Which of 11 crystals of space group I-4m2 has an electronic permittivity of 9.512, within 0.200? To answer this, the electronic permittivity is calculated candidate by candidate at the r2SCAN level using the unnamed code.

The band gap of each candidate, known from earlier calculations, is listed below.

\begin{tabular}{lr}
\hline
candidate & band gap (eV) \\
\hline
Ga2InP3 & 1.62 \\
BeCd2Se2S & 1.72 \\
Ti2SiGeO8 & 3.10 \\
Th2SiGeO8 & 5.12 \\
AlGa2P3 & 1.90 \\
Hf2SiGeO8 & 5.69 \\
TiSnO4 & 2.77 \\
LuScAs2O8 & 4.67 \\
TiGeO4 & 2.83 \\
ZrTiO4 & 2.62 \\
TiSiO4 & 2.44 \\
\hline
\end{tabular}

Among crystals of space group I-4m2, previous calculations show that a larger band gap generally accompanies a lower electronic permittivity. The selection is informed by this correlation.

The search starts with ZrTiO4, yielding 5.081. The result is below the target, so BeCd2Se2S, with a smaller band gap of 1.72 eV, is calculated next and gives 5.912. Since the result lies below the target, the next candidate should have a smaller band gap. The choice is Ga2InP3 (1.62 eV), giving 9.560. As this matches the target within the tolerance, the crystal sought has been found and the search terminates.